# Finding the biaxial strain in the (001) plane that gives W2MoSe3S3 (Cm) a target band gap

At which biaxial strain in the (001) plane does the band gap of W2MoSe3S3 (Cm) come to 0.848 eV, within 0.008 eV? We answer this with PBE+D3(BJ) calculations in VASP. Runs are available at -1.6, -0.8, 0, +0.8 and +1.6 % and at no other setting.

A first calculation at −0.8 % gives 0.801 eV. The value lies below the target. With only one run, the direction is unclear, so a second run at −1.6 % follows and gives 0.756 eV. The linear estimate from the last two runs points to about +0.04 %, so we run at 0 %, the closest available setting. It yields 0.843 eV. With this the search reaches 0.848 eV within the tolerance and stops.